A wanted c-axis lattice thermal conductivity at 300 K within a set of crystals that contain phosphorus

Among 14 crystals that contain phosphorus, we look for a c-axis lattice thermal conductivity at 300 K of 28.7 W/(m K), within 1.0 W/(m K). The c-axis lattice thermal conductivity at 300 K of each candidate is calculated in turn, with PBEsol in VASP 6.6.1. Before starting, it helps to look at what is already known. The transverse speed of sound of each candidate has been calculated before and is given below.

```
candidate   structure  transverse speed of sound (km/s)
GaIn2AsP2       I-4m2                             2.636
Al2InP2N        I-4m2                             3.387
AlGa2In2P5        R3m                             3.165
In6SbAs3P2       P3m1                             2.163
Al2SbP           P3m1                             3.122
Mg3P2           P-3m1                             3.596
Al5As3P2          R3m                             3.619
ScAlP2           P3m1                             2.473
In2SbP          P-4m2                             2.124
GaAlP2            R3m                             3.889
K4HgP2           R-3m                             1.778
Al4Sb2AsP       I-42m                             3.021
Al4AsP3           R3m                             4.029
K4ZnP2           R-3m                             2.103
```

We can use what is known about crystals that contain phosphorus. In earlier results, those with a higher transverse speed of sound mostly had a higher c-axis lattice thermal conductivity at 300 K, and we choose the next candidate accordingly.

1. The first candidate is AlGa2In2P5, and its c-axis lattice thermal conductivity at 300 K comes out as 20.1 W/(m K).
2. Too low. We therefore choose Al5As3P2, with a higher transverse speed of sound of 3.619 km/s, and obtain 29.0 W/(m K).

That is within the tolerance, so this crystal is the one we wanted.